**ScTiN2 (P4/mmm): locating a target lattice parameter a as a function of pressure**

This search addresses the pressure at which ScTiN2 (P4/mmm) attains a lattice parameter a of 3.0116 Å (tolerance 0.0030 Å), using VASP at the PBEsol level. Calculations were restricted to 0, 5, 10 and 15 GPa.

The search is started at 0 GPa, where 3.0658 Å is obtained. The value obtained so far was too high. Since pressure usually shortens the lattice parameters, the search was moved to 5 GPa, where 3.0462 Å was obtained. A straight line through the last two runs reaches the target at about 13.8 GPa. The nearest available setting, 15 GPa, gives 3.0114 Å. This result is within the tolerance, so the search was concluded.